Finding the thickness of a hydrogen-capped film with (001) faces at which Ge (diamond) reaches a target minimum direct gap

To find the thickness of a hydrogen-capped film with (001) faces that brings the minimum direct gap of Ge (diamond) to 1.16 eV (tolerance 0.04 eV), we ran a series of PBEsol calculations in VASP. Within this study, runs can be made at 5.7, 7.1, 8.5 and 9.9 Å and at no other setting.

A first calculation at 9.9 Å results in 1.05 eV. 8.5 Å was tried next, because the first run, made at the end of the range of settings, gave a value that was too low and left candidates on one side only. It gave 1.16 eV. This lies within the tolerance, and the search for 1.16 eV ended after two runs.